This search looks for the share of Hf replaced by Sn at which the volume per atom of HfO2 (P4_2/nmc) comes to 12.062 Å³, within 0.040 Å³. Each run uses BEEF-vdW in VASP. Only the values 0, 25, 50, 75 and 100 % can be sampled in the calculations.

The starting point is 75 %. It gives 11.895 Å³. This is too low. One run does not show which way to go, so a second run is made at 50 %. It gives 11.707 Å³. The last two runs, joined by a straight line, point to about 97 %. At 100 %, the nearest available setting, the result is 12.067 Å³. This is within the tolerance of the target. The search ends here.

All runs described above are listed below in the order they were made.

```json
[
  {"share replaced (%)": 75, "volume per atom (Å³)": 11.895},
  {"share replaced (%)": 50, "volume per atom (Å³)": 11.707},
  {"share replaced (%)": 100, "volume per atom (Å³)": 12.067}
]
```